Here we search for the pressure that gives Sb2Te3 (R-3m) a change in volume per atom of -8.19 %, to within 0.30 %. The calculations are done with PBE+D3(BJ), using the unnamed plane-wave code. The settings available to us are limited to 1.5, 3, 4.5 and 6 GPa, so the search has to stay within these values.

The first run, at 6 GPa, gives -9.99 %. A value that is too low at an extreme setting narrows the search a good deal: only the settings on one side are left. Following this, we move on to 3 GPa. The calculation gives -5.83 %. A linear estimate from the last two runs puts the target at about 4.7 GPa. The nearest setting we can use is 4.5 GPa, which gives -8.04 %. Because this is within the tolerance, the search is finished after three runs.